At which pressure does the mean nearest-neighbour distance of Au4C3 (R-3m) reach 2.0849 Å, within 0.0010 Å? Calculations with PBEsol in VASP 6.6.1 answer this. Each candidate setting must come from this list: 0, 2.5, 5 and 7.5 GPa.

Starting at 0 GPa, we get 2.0928 Å.

The value so far is too high. Since pressure usually brings the atoms closer together, the next run moves to 2.5 GPa, which gives 2.0855 Å. This one is within the tolerance, and the search finishes.